Finding the share of S replaced by Se that gives FeS2 (Pnnm) a target Poisson's ratio

This page tracks a search for the share of S replaced by Se that brings the Poisson's ratio of FeS2 (Pnnm) to 0.197 within 0.001, with each run done in VASP 6.6.1 at the PBEsol level. The calculations can only be carried out at 0, 25, 50, 75 and 100 %, so the answer has to come from among these settings.

A first run at 100 % comes out at 0.203. The first run used the setting at the very end of the range, and its result came out too high. That leaves only the settings on one side of it, so the next run used 50 %, which gave 0.197. The result is within the tolerance, which completes the search after two runs.